For SnO2 (rutile), the share of Sn replaced by Zr is varied until the density equals 6.4 g/cm³ within 0.1 g/cm³. Each run is an r2SCAN calculation in VASP. The accessible settings are limited to 0, 25, 50, 75 and 100 %.

Run 1 at 75 %: 5.7 g/cm³. Since the result falls short of the target and a single point gives no direction, a probe at 100 % follows. It returns 5.3 g/cm³. From a straight line through the two latest results, the target falls at roughly 31 %. The closest available setting is 25 %. It yields 6.4 g/cm³. The target of 6.4 g/cm³ is met within tolerance, and the search stops here.